I searched for the share of B replaced by Al at which the volume per atom of BN (zinc blende) comes to 5.911 Å³, with a tolerance of 0.200 Å³, running MACE-MPA-0 in MACE. Runs are only possible at 0, 25, 50, 75 and 100 %, so I'll stick to those.

At 75 % the first calculation gives 9.451 Å³. The value is above the target, and with a single point I can't tell the direction, so I tried 25 % next, which gives 7.051 Å³.

From a linear estimate on the last two runs, the target should be at about 1 %. I went with 0 %, the nearest option, and it gives 6.005 Å³. Since this is within the tolerance, I ended the search here.